## Finding the biaxial strain in the (0001) plane that gave KLiTa2O6 (R3) a set minimum direct gap

Goal: a minimum direct gap of 3.517 eV (within 0.020 eV) for KLiTa2O6 (R3), to be reached by adjusting the biaxial strain in the (0001) plane. All runs used r2SCAN in the unnamed code. Runs were possible only at -1.5, -0.75, 0, +0.75 and +1.5 %.

The series began at 0 %, with a result of 3.461 eV. Too low. With only one point the direction was not known, so a second run followed at -0.75 %, giving 3.530 eV. This result was close enough to the target of 3.517 eV, within the tolerance, and the search was finished.